**Share of Ag replaced by Cd needed for a given volume per atom in ZnAg (CsCl type)**

Target: a volume per atom of 15.87 Å³ ± 0.09 Å³ for ZnAg (CsCl type). Setting varied: share of Ag replaced by Cd. Method: PBEsol, run in VASP 6.6.1. Only the settings 0, 37.5, 50, 75 and 100 % are available for runs.

Starting at 50 %, the result is 16.09 Å³. This is too high, and one run does not show which way to go. A second run at 100 % gives 17.93 Å³. The step went in the wrong direction. A run on the other side, at 37.5 %, yields 15.87 Å³. This lies within the tolerance of the target, so no further run is needed. Total: three runs.